Which of 14 single layers has an ionisation energy of 6.4 eV, within 0.1 eV? The ionisation energy is calculated for one candidate at a time, with PBE in PySCF.

For each candidate, earlier calculations provide the band gap. These values are given in the table.

```
candidate,band gap (eV)
ZrHfSn4S12,1.0
TaRhS4,0.5
Hf6TeSe10S,0.6
CrBr3,1.6
HfS2,1.4
HfSe2,0.7
La2Se2S,2.2
PtS2,1.8
GeSn3Br2N2,0.8
Hf3TeSe5,0.3
CdSnCl4,3.0
ZrSn2S6,0.9
InS,1.7
MoSe2,1.5
```

For single layers, earlier results link the band gap and the ionisation energy. A larger band gap mostly means a higher ionisation energy. The choice of candidates follows this rule.

Hf6TeSe10S is the first candidate. It gives 5.6 eV.

This is under the target. Next is CrBr3, with a larger band gap of 1.6 eV. The result is 6.4 eV.

The value fits the target within the tolerance. The search ends after two runs.